The task is to find, among 9 films that contain tantalum, a crystal whose density of states near the Fermi level is 0.530 states/eV per atom within 0.020 states/eV per atom. We use PBEsol in GPAW and calculate one candidate after the other. The table below lists the mean nearest-neighbour distance for each candidate, taken from earlier calculations.

```
candidate        crystal structure                     film  mean nearest-neighbour distance (Å)
ZrTa(111)                        –  10 Å, Ta at the surface                                2.920
TiTaNbC3(010)                 Imm2                    6.6 Å                                2.131
TaVP2(100)                    Imm2                    8.0 Å                                2.367
ScTaGa2As2(110)               F222                    4.4 Å                                2.554
Ta5Si4Ge6(0001)                  –  11 Å, Si at the surface                                2.578
TaAgW3(010)                     Cm                    4.6 Å                                2.630
TaReW(001)                       –  14 Å, Re at the surface                                2.661
Ta2NbP3(10-10)               P-62m                    4.9 Å                                2.494
Ta2AlC(11-20)                 R-3m                    6.2 Å                                2.284
```

Among films that contain tantalum, earlier results show the density of states near the Fermi level mostly rising with the mean nearest-neighbour distance: a larger mean nearest-neighbour distance usually means a higher density of states near the Fermi level. This guides the search.

We start with TaAgW3(010). Its density of states near the Fermi level is 1.055 states/eV per atom. Too high. Next is TaVP2(100), whose mean nearest-neighbour distance is smaller, at 2.367 Å. Its result is 0.836 states/eV per atom. We need a lower result, which points to a smaller mean nearest-neighbour distance. Ta2AlC(11-20), with 2.284 Å, gives 0.524 states/eV per atom. This lies within the tolerance of the target, so we have found our crystal.